### A search among crystals of space group Pnma for a given mean nearest-neighbour distance

Using PET-OMAD-S in UPET, we calculate the mean nearest-neighbour distance of 11 crystals of space group Pnma one by one until one reaches 2.47 Å within 0.03 Å.

For every candidate, we know the mean atomic mass in advance, as the table shows.

```
candidate  mean atomic mass (u)
ZnGeO3                       37
Nb2C                         66
TiB                          29
SrCO3                        30
LaLuS3                       82
TlAgTe                      147
PdGe                         90
LaInO3                       60
VAs                          63
CoB                          35
HfNiSi                       88
```

Earlier results for crystals of space group Pnma show that those with a higher mean atomic mass mostly have a larger mean nearest-neighbour distance. This guides the choice of candidates.

Our first calculation, on VAs, returns 2.42 Å. Since the value lies below the target, we choose a higher mean atomic mass and calculate Nb2C (66 u), which gives 2.17 Å. The rule of thumb fails for Nb2C, whose result moves away from the target, showing that the mean atomic mass does not settle everything. The search proceeds. Since the value lies below the target, we choose a higher mean atomic mass and calculate HfNiSi (88 u), which gives 2.45 Å. With this result the search finds its crystal and stops after three runs.